For Zn5Se2S3 (R3m), the volume per atom depends on pressure. The aim is a value of 20.43 Å³, within 0.03 Å³. The calculations are done with Stillinger-Weber in LAMMPS. The settings at which a calculation may be performed are restricted to 0, 1, 2 and 3 GPa.

The first result is 21.09 Å³. It comes from the run at 0 GPa. So far the result was too high. It is known that pressure lowers the volume per atom. That pointed to 2 GPa as the next setting. The run gave 20.63 Å³. Draw a straight line through the last two results. It meets the target near 2.9 GPa. The closest setting is 3 GPa, which gives 20.42 Å³. The value is close enough to the target. No further runs are needed.